### Which biaxial strain in its plane gives Hf2GeSnO6 (single layer) the effective hole mass we want?

The task is to find the biaxial strain in its plane at which Hf2GeSnO6 (single layer) has an effective hole mass of 1.364 mₑ, within 0.010 mₑ. I use PBEsol in VASP for the calculations. Keep in mind that the calculations cover just 0, +0.5, +1 and +1.5 %. Values in between were not computed.

At 0 %, the first result is 1.389 mₑ. Too high on the first run, at a setting that cannot be pushed further: so the remaining candidates all lie on one side. The next run uses +0.5 % and gives 1.333 mₑ. The target of 1.364 mₑ falls between the results of the neighbouring settings 0 % and +0.5 %, and neither lies within the tolerance. So I end without a match and note 0 % as the closest, with 1.389 mₑ. Drawing a straight line between the two results, I estimate about +0.22 %.